The biaxial strain in the (001) plane giving Cu3HgC (Pm-3m) an in-plane stress of 2.14 GPa (within 0.50 GPa) is sought. Each run uses MACE-MPA-0 in MACE. Runs are available only at -2.4, -1.2, +1.2 and +2.4 %.

First run at -1.2 % gives -2.66 GPa.

+1.2 % was chosen next because more stretching needs more tensile stress and the value so far is too low. It gives 2.23 GPa.

That meets the tolerance. No further runs needed.

By interpolation, 2.14 GPa falls at roughly +1.16 %.